For TaMo2CN2 (Cm), the strain normal to the plane is to be brought to 0.398 % within 0.090 % by choosing the biaxial strain in the (100) plane. Runs use PBEsol in VASP 6.6.1. The available settings are -1.6, -0.8, +0.8 and +1.6 %, and no others.

At +1.6 %, the first calculation gives -0.878 %. -0.8 % is tried next because the value so far is too low and a crystal that is stretched in a plane usually gets thinner across it. The result is 0.451 %. That meets the target of 0.398 % within the tolerance, so no further runs are needed. Between the runs, an interpolation puts exactly 0.398 % at about -0.704 %.